## Setting the effective electron mass of LaBO3 (P2_1/m) by strain along [001] under uniaxial stress

Target: an effective electron mass of 2.668 mₑ for LaBO3 (P2_1/m), within 0.005 mₑ. Setting: strain along [001] under uniaxial stress. Method: PBE+D3 in SIESTA. For this, the options are -2, -1, 0, +1 and +2 %, with nothing outside that list.

First up is 0 %, giving 2.721 mₑ. The value is too high so far. One run is not enough to tell which direction helps, so we try -1 % next, which gives 2.761 mₑ. Using a straight line through the two latest runs, the estimate is about +1.3 %. The nearest setting available is +1 %. Result: 2.683 mₑ. The result moved toward the target without reaching it, so +2 % comes next. It gives 2.658 mₑ. This one has no exact answer. +1 % and +2 % sit next to each other and their results enclose 2.668 mₑ, but both are outside the tolerance. +2 % gives the closest value, 2.658 mₑ. Drawing a straight line between the two results, the target would be reached at around +1.6 %.

All of the runs above appear in the following table, in order of execution.

| strain (%) | electron mass (mₑ) |
|---|---|
| 0 | 2.721 |
| -1 | 2.761 |
| 1 | 2.683 |
| 2 | 2.658 |